This page follows a search among 13 crystals that contain copper for a Young's modulus of 104.2 GPa, within 3.0 GPa. Each candidate gets its own PET-OMat-S+D3(BJ) calculation in UPET 0.3.1. For each candidate, we already know the volume per atom from previous calculations. The table collects these values.

```
candidate             volume per atom (Å³)
CdCu2SiTe4 (Aem2)                   27.405
LuCuIN (P3m1)                       19.382
YCuSe2 (P2_1/c)                     20.225
Cu2GeCl6 (R-3)                      21.216
TaCu3Te3Se (R3m)                    23.811
AlGaCuAgTe4 (I-4)                   28.489
In4CuAgAs2Te4 (C222)                30.512
AlInCu2O4 (R-3m)                    11.863
ScCd2CuS4 (I-42m)                   22.659
Cu3SbS3 (R3c)                       17.224
ZnCdCu4Si2Se8 (Pm)                  21.471
K3Cr2CuO8 (P-3m1)                   14.632
ScInCu2O4 (R-3m)                    13.313
```

We choose candidates using a trend from earlier results for crystals that contain copper: where the volume per atom is larger, the Young's modulus is mostly lower.

For ZnCdCu4Si2Se8, the first candidate, we get 70.7 GPa. Too low, so we pick K3Cr2CuO8, with a smaller volume per atom of 14.632 Å³, and get 57.5 GPa. For K3Cr2CuO8, the value goes the wrong way, which shows that the volume per atom is not all that counts. Since the value is too low, we try AlInCu2O4, which has a smaller volume per atom (11.863 Å³). It gives 117.6 GPa. From the last two points, a straight line gave about 12.480 Å³ for the volume per atom at the target. ScInCu2O4, with 13.313 Å³, was nearest among those left and gave 106.2 GPa. This crystal meets the target of 104.2 GPa, so the search ends after four runs.